Finding the shear strain between [001] and [010] that gives Co2C (Pnnm) the right mean nearest-neighbour distance

This search looks for the shear strain between [001] and [010] that brings the mean nearest-neighbour distance of Co2C (Pnnm) to 1.858 Å, to within 0.001 Å, using LDA in SIESTA. Because runs can only be performed at 0, +1.5, +3 and +4.5 %, the question comes down to choosing among these settings.

The search begins at 0 %, where the result is 1.867 Å. The search began at the edge of the range, where the result turned out too high. That narrowed the options to settings on one side only, and the following run, with +1.5 %, gives 1.865 Å.

Since the last step was on course but too small, the next run is placed further along, at +3 %, and yields 1.858 Å. The result sits close enough to the target to count as a hit, and the search finishes after three runs.